Finding the biaxial strain in the (001) plane that gives Nd2CuO4 (I4/mmm) a target in-plane stress

You vary the biaxial strain in the (001) plane for Nd2CuO4 (I4/mmm) until its in-plane stress comes to -6.5 GPa within 0.6 GPa. The calculations run in VASP with PBEsol. Only the settings -1.5, -0.75, +0.75 and +1.5 % are available for runs.

You start at -0.75 % and obtain -3.1 GPa. So far the result is too high. We know that more stretching needs more tensile stress. This tells us which side to search, and the next run uses -1.5 %, which gives -6.4 GPa. This lies within the tolerance, so the search stops.